At which biaxial strain in the (001) plane does the volume per atom of Ti3MoSi8 (C222) reach 13.92 Å³, within 0.01 Å³? Calculations with CHGNet 0.3.0 in the chgnet package answer this. Only the settings -1, -0.5, 0, +0.5 and +1 % are available for runs.

The first run, at 0 %, gives 14.00 Å³. It is known that stretching a crystal usually gives it more volume. As the value obtained so far is too high, the search moves to -0.5 %, and the result there is 13.92 Å³. The result lies within the tolerance, and the search stops here.